We sought to identify which of 8 films that contain lithium has an electron affinity of 0.77 eV, to within 0.10 eV, by calculating the electron affinity of one candidate at a time with PBE+D3(BJ) in GPAW. All calculations were carried out on structures relaxed beforehand with PBEsol.

For reference, the previously calculated band gap of each candidate is given in the table.

| candidate | crystal structure | film | band gap (eV) |
|---|---|---|---|
| Li3AlGa2O6(010) | C2/m | 4.3 Å | 2.055 |
| LiInTe2(11-20) | P3m1 | 6.8 Å | 1.273 |
| LiF(001) | rock salt | 16.0 Å | 6.821 |
| LiSbS2(001) | C2/c | 8.2 Å | 0.449 |
| Na4Li2S3(111) | – | 11 Å, Li at the surface | 2.790 |
| LiGaS2(10-10) | P-3m1 | 15.3 Å | 1.459 |
| Li2HCl(10-10) | R-3m | 6.7 Å | 3.162 |
| LiSbTe2(11-20) | R-3m | 4.3 Å | 1.220 |

For films that contain lithium, previous calculations indicate that those with a larger band gap mostly have a smaller electron affinity, and the next candidate was chosen on this basis.

1. The first candidate, Li3AlGa2O6(010), gave an electron affinity of 3.18 eV.
2. The result lies above the target. The next candidate, LiF(001), has a larger band gap (6.821 eV) and gave 0.80 eV.

This crystal thus satisfies the target of 0.77 eV and concludes the search.